This page records a search for the share of Sb replaced by As that brings the volume per atom of TiCoSb (half-Heusler) to 15.032 Å³ (tolerance 0.090 Å³), using MACE-MPA-0+D3(BJ) in MACE. I have 0, 25, 50, 75 and 100 % to choose from when setting up runs, and nothing in between.

First run: 25 %, result 15.988 Å³. Too high so far. With only one point the direction is unclear, so the second run is at 0 %, giving 16.443 Å³. A straight line through the last two runs reaches the target at about 78 %. The nearest setting available is 75 %, which gives 15.089 Å³. That is close enough to 15.032 Å³, so I ended the search here.